## Screening crystals of four elements by effective electron mass

This search goes through 10 crystals of four elements to find one with an effective electron mass of 0.67 mₑ, within 0.02 mₑ. Candidates are calculated one by one with PBE, using Quantum ESPRESSO.

Each candidate's band gap is known from earlier calculations. The values are:

| candidate | structure | band gap (eV) |
|---|---|---|
| Y3Al2InN6 | P3m1 | 1.189 |
| HfAl2CdO6 | P-3m1 | 1.829 |
| NaBiCl2F2 | P4mm | 2.746 |
| Y2NbBiO7 | Imma | 2.146 |
| Na2ZrWCl6 | P-3m1 | 0.368 |
| Si6GeSnO16 | Fmmm | 3.319 |
| Na3LiC2O6 | Cm | 3.816 |
| KInH2O2 | Amm2 | 1.212 |
| BaZr2SnO6 | Pmm2 | 2.933 |
| YScAl2O6 | P4/mmm | 1.834 |

Earlier results for crystals of four elements show that those with a larger band gap mostly have a larger effective electron mass. This rule guides the choice of the next candidate.

The first candidate is Y3Al2InN6. Its effective electron mass comes out as 0.19 mₑ. To raise the result, we choose a larger band gap. The candidate Si6GeSnO16 (3.319 eV) gives 0.37 mₑ. This is too low, so the next candidate should have a larger band gap. We take Na3LiC2O6, whose band gap is 3.816 eV. It gives 0.67 mₑ. No further crystals need to be checked, because this result is within the tolerance. This crystal is the one that was looked for.